Step by step: screening crystals that contain magnesium for their effective electron mass

Using PBEsol in VASP 6.6.1, we calculate the effective electron mass of one candidate at a time, looking among 9 crystals that contain magnesium for one that gives 0.06 mₑ within 0.01 mₑ. Earlier calculations give the band gap for every candidate, as shown in the following table.

```
candidate	structure	band gap (eV)
MgZn8CdSe10	P3m1	0.934
Ba2MgS3	P-3m1	1.859
Li4Mg4Bi3As	P-43m	0.506
Mg4ZnCdO6	C2/m	2.160
Mg2AlGa3O8	Cm	2.792
Mg3Zn2SnO6	Cm	1.081
Mg2ZnCd4Se7	R3m	0.847
MgZnSn2O6	Cm	1.536
MgSiO3	R3c	5.408
```

Earlier results for crystals that contain magnesium show that those with a larger band gap mostly have a larger effective electron mass. We can use this to guide our choice.

1. To begin, we take MgSiO3, which gives 0.43 mₑ.
2. To bring the value down toward the target, we try Ba2MgS3, with a smaller band gap of 1.859 eV. The result is 0.43 mₑ.
3. We are above the target, so we go to Li4Mg4Bi3As, whose band gap of 0.506 eV is smaller. This gives 0.06 mₑ.

We are now close enough to the target of 0.06 mₑ, and this crystal is the one we wanted.